It was to be determined which of 11 crystals of space group P-43m has an elastic constant C44 of 126.81 GPa within 3.00 GPa. Candidates were calculated one after the other using VASP 6.6.1 at the r2SCAN level.

The mean nearest-neighbour distance of each candidate is known from earlier calculations and is listed below.

| candidate | mean nearest-neighbour distance (Å) |
|---|---|
| BeCu3S4 | 2.15 |
| Al3GaSb4 | 2.67 |
| Si5Sn3 | 2.47 |
| Ga4SbAs3 | 2.49 |
| SiGe7 | 2.43 |
| In4AsN3 | 2.26 |
| Si7Sn | 2.40 |
| Ge7Sn | 2.50 |
| B4P3N | 1.79 |
| Ge5C3 | 2.09 |
| Si3Bi4 | 2.73 |

Among crystals of space group P-43m, a larger mean nearest-neighbour distance has mostly been found together with a lower elastic constant C44 in earlier results. The choice of the next candidate is guided by this.

1. Si3Bi4 was calculated first, yielding an elastic constant C44 of 24.21 GPa.
2. The value falls short of the target. Accordingly, In4AsN3, whose mean nearest-neighbour distance is smaller at 2.26 Å, was calculated next and yielded 56.38 GPa.
3. A result below the target was obtained, so Ge5C3 was selected, having a smaller mean nearest-neighbour distance of 2.09 Å. The calculation gave 128.41 GPa.

The target of 126.81 GPa is thus met within the tolerance, and the search is concluded after three runs.